This section follows a search for the strain along [110] under uniaxial stress at which the mean nearest-neighbour distance of FeCo (CsCl type) equals 2.464 Å within 0.001 Å, using MEAM in LAMMPS. It is worth keeping in mind that the runs are limited to a fixed set of settings, namely -3, -2, -1 and 0 %.

Our first run is at −3 %. It gives 2.458 Å. Our current result is too low. We know from physics that stretching a crystal usually moves its atoms apart. This points to −1 % as the next setting, and the calculation gives 2.468 Å. From a straight line through the two latest points, the target should lie near −1.8 %. The closest setting available, −2 %, yields 2.462 Å. At this point the target of 2.464 Å is bracketed by the neighbouring settings −2 % and −1 %, yet both results still miss the tolerance. The closest result belongs to −2 %, namely 2.462 Å. If we join the two results by a straight line, it crosses the target at about −1.7 %.

All of the runs discussed so far are collected in the following table in the order they were carried out.

```
strain (%)  mean nearest-neighbour distance (Å)
−3                                        2.458
−1                                        2.468
−2                                        2.462
```